Adjusting strain along [100] under uniaxial stress to obtain a given transverse strain for TiAl6W (C2/m)

At which strain along [100] under uniaxial stress does the transverse strain of TiAl6W (C2/m) reach 0.24 %, within 0.02 %? Calculations with MACE-MPA-0 in MACE are used to answer this. Calculations are available at -1, -0.5, +0.5 and +1 % and at no other settings.

Starting at +1 % gives a value of -0.21 %. The value so far is too low. Since a crystal that is stretched in one direction usually shrinks across it, the next setting is -0.5 %, which gives 0.11 %. The linear estimate from the last two runs is about -1.11 %, and the nearest available setting, -1 %, yields 0.23 %. This lies within the tolerance of the target, and the search ends after three runs.